# Screening crystals of three elements for a given band gap

Among 10 crystals of three elements, which one has a band gap of 1.7 eV, within 0.1 eV? PBEsol calculations in GPAW 26.7.0 are run for one candidate at a time.

Formation energy for each candidate, from earlier calculations:

```json
[
  {"candidate": "Co3Sn2Se2", "structure": "R-3m", "formation energy (eV/atom)": -0.27},
  {"candidate": "MgZnS2", "structure": "P3m1", "formation energy (eV/atom)": -1.11},
  {"candidate": "NiPO3", "structure": "R3m", "formation energy (eV/atom)": -1.00},
  {"candidate": "LaTlS2", "structure": "R-3m", "formation energy (eV/atom)": -1.50},
  {"candidate": "GaAgTe2", "structure": "P3m1", "formation energy (eV/atom)": -0.14},
  {"candidate": "Al2InP3", "structure": "Cm", "formation energy (eV/atom)": -0.45},
  {"candidate": "AlMoN2", "structure": "R-3m", "formation energy (eV/atom)": -0.88},
  {"candidate": "B2BiAs", "structure": "P-4m2", "formation energy (eV/atom)": 0.48},
  {"candidate": "NiIrGe2", "structure": "P2_1/c", "formation energy (eV/atom)": -0.37},
  {"candidate": "Ba2Hf7O16", "structure": "R-3", "formation energy (eV/atom)": -3.46}
]
```

For crystals of three elements, earlier results indicate that the band gap is mostly smaller where the formation energy is higher. The search uses this to decide which candidate to try. First candidate: Ba2Hf7O16, with 4.0 eV. That is too high. So the next candidate has a higher formation energy: LaTlS2, with −1.50 eV/atom. It gives 1.8 eV. This is the crystal searched for. The search ends.